The task is to find, among 13 crystals of space group R-3m, a crystal with a maximum zone-centre phonon frequency without LO shift of 503 cm⁻¹, give or take 20 cm⁻¹. We compute the candidates one by one with r2SCAN+D3(BJ)-ATM in the unnamed plane-wave code.

The table lists the mean nearest-neighbour distance of each candidate from earlier calculations.

```
candidate  mean nearest-neighbour distance (Å)
CdCl2                                    2.641
BaSrTe2                                  3.395
YCuO2                                    1.923
AlGaAu2O4                                1.991
YAuO2                                    2.081
ScBN2                                    1.976
MgCl2                                    2.499
ZnCl2                                    2.456
Ba2CuO2F                                 2.228
NaYO2                                    2.338
CdCN2                                    1.511
YAgO2                                    2.109
ZrSn3S8                                  2.572
```

We use a trend from earlier results for crystals of space group R-3m: where the mean nearest-neighbour distance is larger, the maximum zone-centre phonon frequency without LO shift is mostly lower.

For YAgO2, the first candidate, the maximum zone-centre phonon frequency without LO shift is 615 cm⁻¹. Above target. Ba2CuO2F has a larger mean nearest-neighbour distance, 2.228 Å, and gives 644 cm⁻¹. This breaks the rule of thumb: Ba2CuO2F lands further from the target. The mean nearest-neighbour distance is only a rough guide. The search goes on. Since the result is too high, the next candidate has a larger mean nearest-neighbour distance: NaYO2, at 2.338 Å, giving 490 cm⁻¹. That matches 503 cm⁻¹. The search ends after three runs.